Tuning the volume per atom of Sn5Te2SeS2 (I4mm) by pressure

The target was a volume per atom of 29.423 Å³ for Sn5Te2SeS2 (I4mm), with a tolerance of 0.200 Å³, and the setting to find was the pressure. All runs used PET-OMat-S in UPET. I was limited to runs at 0, 1.5, 3, 4.5 and 6 GPa, so no intermediate settings were tried.

The starting point was 6 GPa, and the run there gave 25.982 Å³.

The result so far was too low, and pressure lowers the volume per atom. That pointed to 4.5 GPa as the next setting, which gave 26.675 Å³.

A straight line through the last two runs reached the target at about -1.4 GPa. The nearest available setting was 0 GPa, which gave 29.492 Å³.

That matched the target of 29.423 Å³ within the tolerance, so I stopped.

For reference, these were all the runs, in the order they were done:

```
pressure (GPa)  volume per atom (Å³)
6                             25.982
4.5                           26.675
0                             29.492
```